# Substitution energy of sulfur-doped crystals: screening for a target value

One candidate at a time, HSE06 calculations in the unnamed plane-wave code are used to find which of 10 sulfur-doped crystals reaches a substitution energy of 2.066 eV, to within 0.200 eV. Earlier calculations give the change in volume per atom of all candidates. They are collected in the following table.

```
candidate    crystal structure                     defect  change in volume (%)
Cu3PSe4                 Pmn2_1  S-doped, cell of 32 atoms                -1.020
Sr3Al2O6                I4/mmm  S-doped, cell of 44 atoms                 3.833
BaZnSnSb2               Cmc2_1  S-doped, cell of 30 atoms                -0.817
Ga2In5As5P2                R3m  S-doped, cell of 42 atoms                 0.694
Hf8CN4                    R-3m  S-doped, cell of 26 atoms                 2.887
Ba2MgP2                   Ibam  S-doped, cell of 30 atoms                -0.761
Ba2IrO4                 I4/mmm  S-doped, cell of 35 atoms                 3.189
Ti8C5                     R-3m  S-doped, cell of 26 atoms                 2.669
Sr5TeSe4                  I4/m  S-doped, cell of 40 atoms                -0.526
BaGeB2O6                   R-3  S-doped, cell of 40 atoms                 3.347
```

In earlier results for sulfur-doped crystals, the substitution energy is mostly higher where the change in volume per atom is larger. This was taken as a guide for the search among sulfur-doped crystals.

The search begins with S-doped Ga2In5As5P2, which gives 0.248 eV. Below target, hence a candidate with a larger change in volume per atom: S-doped Hf8CN4 (change in volume per atom 2.887 %) gives 1.986 eV. The crystal sought is therefore this one. No further candidates were examined.